This section describes how I searched 9 crystals of space group Ccce for a volume per atom of 16.9 Å³ (within 0.4 Å³), computing the volume per atom for each candidate in turn with LDA in VASP 6.6.1. For all candidates, the mean atomic mass is known beforehand. The values are listed below.

```
candidate  mean atomic mass (u)
Cd4Pt                     128.9
AuSn4                     134.4
InSn4                     117.9
PtSb4                     136.4
PtPb4                     204.8
PdSn4                     116.3
PtSi4                      61.5
Al4Pt                      60.6
PtSn4                     134.0
```

In earlier results for crystals of space group Ccce, the ones whose mean atomic mass is higher mostly have a volume per atom that is larger. This trend, which I apply only within crystals of space group Ccce, guided the choice. The first candidate is PtSb4, whose volume per atom comes out as 24.4 Å³. The value is above the target. Moving to a lower mean atomic mass, I calculated Al4Pt, whose mean atomic mass is 60.6 u, and found 17.2 Å³. This crystal is therefore the one I was looking for.